## Finding a crystal with a chosen longitudinal speed of sound among crystals that contain potassium

There are 10 crystals that contain potassium to choose from. The target is a longitudinal speed of sound of 5.025 km/s, with a tolerance of 0.090 km/s. The candidates are calculated one after another with r2SCAN in the unnamed plane-wave code. The following table gives the mean atomic mass of each candidate, which is already known.

| candidate | structure | mean atomic mass (u) |
|---|---|---|
| KLaHfO4 | P4/nmm | 60.07 |
| RbKBr2 | P4/mmm | 71.09 |
| K2NaSbS4 | I-42m | 43.90 |
| KMnF3 | cubic perovskite | 30.21 |
| K3NaSe2O8 | P-3m1 | 30.44 |
| K3NaTe2O8 | P-3m1 | 37.39 |
| KMgBi | P4/nmm | 90.79 |
| K3NaS2O8 | P-3m1 | 23.74 |
| Rb2KTa3O9 | P3m1 | 59.79 |
| Rb2KNb3O9 | P3m1 | 42.18 |

Among crystals that contain potassium, a higher mean atomic mass mostly goes with a lower longitudinal speed of sound. This is known from earlier results. It helps us choose the next candidate.

The first crystal to be calculated is K3NaTe2O8. It gives 3.814 km/s. The value lies below the target. A crystal with a lower mean atomic mass is therefore next. This is K3NaS2O8, at 23.74 u. The result is 5.049 km/s. This crystal meets the target. No further candidates need to be checked.